The pressure at which the volume per atom of Li2CN2 (I4/mmm) comes to 12.0 Å³, within 0.1 Å³, is sought. Calculations were performed with PET-OMat-S in UPET. No settings other than 0, 3, 6 and 9 GPa were considered in the calculations.

A first run is made at 9 GPa. It gives 10.3 Å³. The next run used 6 GPa, which gave 10.7 Å³. This setting was chosen on the side indicated by physics, since pressure lowers the volume per atom and the preceding value was too low. The last step went the right way but not far enough, so 0 GPa, further on, is taken next. It gives 11.9 Å³. The target 12.0 Å³ is thereby reached within the tolerance, and no further runs were made.